## Search among crystals that contain aluminium for a target elastic constant C11

This search looked among 13 crystals that contain aluminium for one with an elastic constant C11 of 120.46 GPa, within 9.00 GPa. Candidates were calculated one after another using MACE-MPA-0 in MACE 0.3.16. Values of the volume per atom were available from earlier calculations for all candidates. They are collected in the table below.

```
candidate            volume per atom (Å³)
Y2ScAlN4 (R3m)                       12.4
Al4CoRh (P4/mmm)                     15.7
MnAlFeNi (F-43m)                     11.9
TiAl2Cu (P4/mmm)                     14.6
Al3NiPtIr (P4mm)                     13.4
MgAlNi6C2 (P4/mmm)                   10.9
Al2GaSbAs2N2 (P3m1)                  18.7
TiNbAlC (P-6m2)                      14.4
Al3Ga2AsN4 (R3m)                     13.3
Al3InAs2N2 (P3m1)                    17.6
ZrHfAlN3 (P3m1)                      11.0
Al3In2As3N2 (R3m)                    20.1
Zn2Al7 (P-31m)                       16.3
```

Earlier results for crystals that contain aluminium showed that those with a larger volume per atom mostly had a lower elastic constant C11. This guided the choice of candidates.

The first calculation, for Al4CoRh, gave an elastic constant C11 of 249.94 GPa. To bring the value down, a larger volume per atom was needed. Al3In2As3N2, with a volume per atom of 20.1 Å³, came next and gave 45.72 GPa. A straight line through the last two results put the target at a volume per atom of about 18.5 Å³. Of the crystals left, Al2GaSbAs2N2 came nearest (18.7 Å³), and it gave 107.72 GPa. From the last two results, a straight line pointed to a volume per atom of about 18.4 Å³. The remaining crystal closest to this was Al3InAs2N2, with 17.6 Å³. Its result was 120.92 GPa. The search ended here, since this crystal was the one being looked for.